The aim was to find which of 8 crystals that contain copper had a mean nearest-neighbour distance of 2.3081 Å, within 0.0200 Å. The mean nearest-neighbour distance was calculated for one candidate at a time with PBEsol in VASP 6.6.1. The candidates and their known mean atomic masses are listed below.

```
candidate            mean atomic mass (u)
InCuO2 (R3m)                         52.6
CuAgN (P6_3/mmc)                     61.8
Al4NiCu2Ru (Pmmm)                    49.3
SrCaCu3O5 (Imm2)                     39.8
Al6CoCu2Ag (P3m1)                    45.6
Al2CuS2O2 (Imma)                     30.5
LaYCu2Te2O2 (P4mm)                   80.3
Zr3Cu2Pd2Si2 (Amm2)                  74.4
```

The choice of candidates followed a trend seen in earlier results for crystals that contain copper: where the mean atomic mass was higher, the mean nearest-neighbour distance was mostly larger as well.

1. Candidate 1, InCuO2, gave a mean nearest-neighbour distance of 2.0516 Å.
2. Since the value fell short of the target, Zr3Cu2Pd2Si2 was chosen for its higher mean atomic mass of 74.4 u. Its result was 2.5202 Å.
3. A straight line through the last two results put the target at a mean atomic mass of about 64.5 u. Of the remaining candidates, CuAgN came nearest (61.8 u) and gave 2.1760 Å.

Search outcome: no match after three runs. Expected mean atomic mass of the wanted crystal, from the data and the search rule: 61.8 u to 74.4 u. Untried candidates in that range: none. Closest result: CuAgN, 2.1760 Å.